Using SCAN in VASP, I calculate the minimum direct gap of 12 crystals of space group P4/nmm one at a time until one gives 3.1 eV within 0.2 eV.

Below, the candidates are listed with their known mean atomic mass.

```
candidate  mean atomic mass (u)
BaClF                     63.93
LaZnPO                    62.82
KLiS                      26.03
SrClF                     47.36
KLiTe                     57.88
RbMnSb                    87.39
CsMnSb                   103.20
LaTeCl                   100.65
PbClF                     87.22
RbLiSe                    57.13
LaClO                     63.45
KMnSb                     71.93
```

For crystals of space group P4/nmm, a higher mean atomic mass has mostly gone with a smaller minimum direct gap in earlier results, and this guided my choice. KMnSb comes first, and its minimum direct gap is 1.1 eV. Too low, so next comes SrClF with a lower mean atomic mass of 47.36 u, giving 6.5 eV. From a straight line through the last two points, the target should lie at a mean atomic mass of about 62.83 u. Among the remaining crystals, LaZnPO at 62.82 u is closest. It gives 0.9 eV. A linear estimate from the last two results points to a mean atomic mass near 56.75 u. The closest remaining candidate is RbLiSe, at 57.13 u, which gives 3.0 eV. This is the crystal I was looking for.